The task is to find the biaxial strain in the plane normal to [111] that puts the volume per atom of PbSe (rock salt) at 30.5 Å³, with a tolerance of 0.2 Å³. We calculate with PBE, using the unnamed code. The available settings are -3.89, -0.79, 0, +0.67, +3.29 and +4.69 %. There are no runs at any other setting.

At 0 %, the result is 30.1 Å³. Current value: too low. The physics says that stretching a crystal usually gives it more volume, so the next setting is +4.69 %, and it yields 31.3 Å³. A linear estimate from the last two runs gives about +1.56 %. The closest available setting is +0.67 %, and it gives 30.2 Å³. Between +0.67 % and +4.69 % the result crosses the target. So +3.29 % next, giving 31.0 Å³. Between +0.67 % and +3.29 % there is no further setting, and the target of 30.5 Å³ lies between their results. Neither is close enough. The nearest is +0.67 % with 30.2 Å³, and a straight line through the two results crosses 30.5 Å³ at about +1.65 %.